Which of 13 films with (110) faces has an electron affinity of 3.85 eV, within 0.20 eV? The electron affinity is calculated with LDA in GPAW, one candidate at a time. For each candidate, the mean nearest-neighbour distance is available from earlier calculations, as listed here.

<table>
<tr><th>candidate</th><th>crystal structure</th><th>film</th><th>mean nearest-neighbour distance (Å)</th></tr>
<tr><td>AlAs(110)</td><td>zinc blende</td><td>10.0 Å</td><td>2.424</td></tr>
<tr><td>ZrO2(110)</td><td>I4_1/amd</td><td>4.2 Å</td><td>1.944</td></tr>
<tr><td>CsCl(110)</td><td>CsCl type</td><td>8.4 Å</td><td>3.412</td></tr>
<tr><td>ZnGeAs2(110)</td><td>–</td><td>8 Å, As at the surface</td><td>2.383</td></tr>
<tr><td>LiCl(110)</td><td>rock salt</td><td>16.1 Å</td><td>2.428</td></tr>
<tr><td>BP(110)</td><td>–</td><td>8 Å, P at the surface</td><td>1.907</td></tr>
<tr><td>AlP(110)</td><td>zinc blende</td><td>5.8 Å</td><td>2.327</td></tr>
<tr><td>Cu3AgO2(110)</td><td>Cmce</td><td>8.7 Å</td><td>1.882</td></tr>
<tr><td>GaCuSe2(110)</td><td>I-42d</td><td>7.8 Å</td><td>2.334</td></tr>
<tr><td>RbKCl2(110)</td><td>P4/mmm</td><td>9.4 Å</td><td>3.065</td></tr>
<tr><td>ZnSe(110)</td><td>zinc blende</td><td>7.9 Å</td><td>2.361</td></tr>
<tr><td>CuPN2(110)</td><td>I-42d</td><td>4.6 Å</td><td>1.662</td></tr>
<tr><td>GaP(110)</td><td>zinc blende</td><td>5.8 Å</td><td>2.337</td></tr>
</table>

Earlier calculations on films with (110) faces show that the electron affinity mostly decreases as the mean nearest-neighbour distance increases. This rule, which we apply only to films with (110) faces, guides the choice.

Starting with GaP(110), we find an electron affinity of 5.29 eV.

Too high. We therefore choose RbKCl2(110), whose mean nearest-neighbour distance is larger (3.065 Å), and find 1.45 eV.

The linear estimate from the last two results is a mean nearest-neighbour distance of about 2.610 Å. We take LiCl(110), whose mean nearest-neighbour distance of 2.428 Å is nearest, and obtain 1.73 eV.

We are below the target, so we move to ZnSe(110), with a smaller mean nearest-neighbour distance of 2.361 Å. Its result is 3.94 eV.

This crystal meets the requirement, and we stop here after four runs.